Target: an in-plane stress of −10.2 GPa for Ta5NbN3 (Cm), within 1.0 GPa. The biaxial strain in the (001) plane is varied in r2SCAN runs with the unnamed plane-wave code. Calculations can be done at -2, -1, +1 and +2 % and at no other settings.

The search starts at +1 %, which gives 5.1 GPa. More stretching needs more tensile stress. With the current value too high, the next setting is −2 %, which yields −10.3 GPa. The run at −2 % gives −10.3 GPa, which meets the target of −10.2 GPa. An interpolation between runs gives about −1.98 % for exactly −10.2 GPa.